Screening single layers that contain iodine for a given in-plane Young's modulus

Which of 10 single layers that contain iodine has an in-plane Young's modulus of 27 N/m, within 1 N/m? The in-plane Young's modulus is calculated for one candidate at a time, with PBE in VASP 6.6.1.

The table lists the candidates with their mean nearest-neighbour distance. The values come from earlier calculations.

```
candidate  mean nearest-neighbour distance (Å)
MnI2                                    2.9140
InBiPI                                  2.9183
BiSbI6                                  3.0670
ZnCdI4                                  2.9140
MgI2                                    2.9468
ZnAl2P2I2                               2.4216
BiI3                                    3.1196
SnI2                                    3.2228
InI                                     3.2433
FeI2                                    2.8252
```

Earlier results for single layers that contain iodine suggest a rule. A larger mean nearest-neighbour distance mostly comes with a lower in-plane Young's modulus. Candidates were chosen with this in mind.

First, InBiPI is tried. It gives an in-plane Young's modulus of 41 N/m. The result is above the target. So the next candidate has a larger mean nearest-neighbour distance: InI, at 3.2433 Å. It gives 14 N/m. The last two results define a straight line. It reaches the target near a mean nearest-neighbour distance of 3.0868 Å. BiSbI6, with 3.0670 Å, is closest. It yields 10 N/m. For BiSbI6, the value went the wrong way. So the mean nearest-neighbour distance alone does not decide the result. The search goes on. Being below the target, this points to a crystal with a smaller mean nearest-neighbour distance, and MgI2, at 2.9468 Å, yields 27 N/m. This crystal is the one sought. The search needed four runs in total.